Out of 14 crystals that contain aluminium, one is sought whose effective electron mass equals 0.17 mₑ within 0.01 mₑ. The effective electron mass is computed candidate by candidate with LDA in GPAW 26.7.0. The atomic positions and cell shapes had been optimised with PBEsol in advance. The starting point is the band gap of each candidate, taken from earlier calculations. The table lists them.

<table>
<tr><th>candidate</th><th>band gap (eV)</th></tr>
<tr><td>AlGa2BN4 (Pm)</td><td>3.054</td></tr>
<tr><td>AlGaCu2O4 (P-3m1)</td><td>1.407</td></tr>
<tr><td>YAl3Ga2N6 (P3m1)</td><td>2.189</td></tr>
<tr><td>Al2Se3 (R3)</td><td>0.884</td></tr>
<tr><td>AlGaIn2O6 (P-6m2)</td><td>1.770</td></tr>
<tr><td>Al3BAs4 (Amm2)</td><td>0.408</td></tr>
<tr><td>MgAl4HgO8 (F-43m)</td><td>2.492</td></tr>
<tr><td>AlGa2As2P (Imm2)</td><td>1.173</td></tr>
<tr><td>ScAlGa3InN6 (Cm)</td><td>1.755</td></tr>
<tr><td>Al2Te3 (R3)</td><td>0.561</td></tr>
<tr><td>AlGa2In3P6 (C222)</td><td>1.085</td></tr>
<tr><td>InAlSb2 (P-4m2)</td><td>0.362</td></tr>
<tr><td>Al2S3 (R3)</td><td>1.659</td></tr>
<tr><td>AlGaCdS4 (I-4)</td><td>2.308</td></tr>
</table>

The choice among candidates rests on a trend seen earlier for crystals that contain aluminium. There, a larger effective electron mass mostly accompanies a larger band gap.

The search starts with AlGaIn2O6, which gives 0.23 mₑ. Since the result is too high, a candidate with a smaller band gap is chosen. AlGaCu2O4 has a band gap of 1.407 eV and gives 0.54 mₑ. Contrary to the expected trend, AlGaCu2O4 takes the value further from the target. This shows that the band gap is not the only factor. The search continues. Since the result is too high, a candidate with a smaller band gap is chosen. InAlSb2 has a band gap of 0.362 eV and gives 0.03 mₑ. A linear estimate from the last two results places the target near a band gap of 0.649 eV. The closest remaining candidate is Al2Te3, at 0.561 eV. Its result is 0.15 mₑ. Too low a value calls for a larger band gap. The candidate Al2Se3, with 0.884 eV, is calculated next and gives 0.17 mₑ. This is the crystal that was looked for. No further candidate needs to be examined.